At which share of C replaced by N does the lattice parameter c of HfSi7C8 (Pm) reach 10.3799 Å, within 0.0020 Å? Calculations with MACE-MPA-0 in MACE 0.3.16 are used to answer this. Calculations are available at 0, 3.12, 6.25 and 12.5 % and at no other settings.

Starting at 12.5 % gives a value of 10.4056 Å. Too high a value from the first run, made at the end of the available range, leaves only one direction open. The next run therefore uses 6.25 % and gives 10.3864 Å.

The linear estimate from the last two runs is about 4.1 %, and the nearest available setting, 3.12 %, yields 10.3787 Å. This lies within the tolerance of the target, and the search ends after three runs.